**Determination of the biaxial strain in the (100) plane at which KNaTaNbO6 (Pmmm) attains a target density**

To locate the biaxial strain in the (100) plane giving a density of 5.90 g/cm³ (within 0.01 g/cm³) for KNaTaNbO6 (Pmmm), a series of PBEsol calculations was run in VASP 6.6.1. The grid of settings comprised -2.4, -1.6, -0.8 and 0 % only.

The initial setting was 0 %, giving 5.74 g/cm³.

The run so far had given a value that was too low. The next setting, −1.6 %, was taken on the side indicated because stretching a crystal usually lowers its density. It yielded 5.90 g/cm³. With this result inside the tolerance, the search ended.